### Screening crystals of four elements for a given minimum optical phonon frequency

Which of 9 crystals of four elements has a minimum optical phonon frequency of 33 cm⁻¹, within 4 cm⁻¹? The minimum optical phonon frequency is calculated with PET-OMat-S in UPET, one candidate at a time.

Table of bulk moduli for the candidates, taken from earlier calculations:

```
candidate	structure	bulk modulus (GPa)
ZrTaAlC	P-3m1	144
CoCuSnBi	P3m1	81
Y2CdPdSn4	P4/mmm	65
ZrHfAlPt	F-43m	118
VGaCu2Se4	I-4	62
AlGa3InAs5	R3m	58
CoNi2TeO6	R3	154
ZnAl6SiN8	Pm	189
Ti2NbSiC2	P-6m2	196
```

Within crystals of four elements, earlier results suggest that a higher bulk modulus mostly means a higher minimum optical phonon frequency. Candidates picked with that in mind.

1. Began with ZrHfAlPt and got 83 cm⁻¹.
2. That is above the target. Moved to a lower bulk modulus with AlGa3InAs5, at 58 GPa. Result: 36 cm⁻¹.

Target reached: AlGa3InAs5 gives 36 cm⁻¹. Done in two runs.